Al2S3 (R-3c): lattice parameter c controlled by share of Al replaced by In

A series of MACE-MPA-0 calculations with MACE was used to identify the share of Al replaced by In at which the lattice parameter c of Al2S3 (R-3c) comes to 16.850 Å, within 0.060 Å. Calculations are available only at the following settings: 0, 25, 50, 75 and 100 %.

The first setting, 75 %, gives a value of 17.469 Å. This is too high, and since the direction of change is not yet known, a second run was made at 100 %. It gives 17.783 Å.

Drawing a straight line through the two most recent runs gives an estimate of about 26 %. The nearest setting available is 25 %, which yields 16.819 Å. This agrees with the target of 16.850 Å within the tolerance, and the search ends after three runs.